Selecting from crystals of space group Imm2 that contain carbon by density

One candidate at a time, the density of 13 crystals of space group Imm2 that contain carbon is calculated with PBE in GPAW until one lies within 0.30 g/cm³ of 6.56 g/cm³. The following table gives the mean atomic mass of each candidate, which is already known.

```
candidate   mean atomic mass (u)
MoSi2C3                    31.36
Si6GeSn2C7                 35.16
TiTaNbC3                   59.63
Si4Ge2SnC3                 41.23
Li3SnC2                    27.26
Li3GeC2                    19.58
TaSi2C3                    45.53
Si3GeC2                    30.15
Si7C3                      23.26
Si2C                       22.73
TaSi4C5                    35.33
Li3SiC2                    12.15
Ta4Nb4PC7                  75.65
```

For crystals of space group Imm2 that contain carbon, earlier results point to a link: a higher mean atomic mass usually comes with a higher density. The search uses this as a guide.

A first calculation, for Li3GeC2, yields a density of 2.08 g/cm³. With the result too low, TaSi2C3 is chosen for its higher mean atomic mass of 45.53 u. It yields 6.44 g/cm³. That value lies close enough to 6.56 g/cm³, and this crystal ends the search after two runs.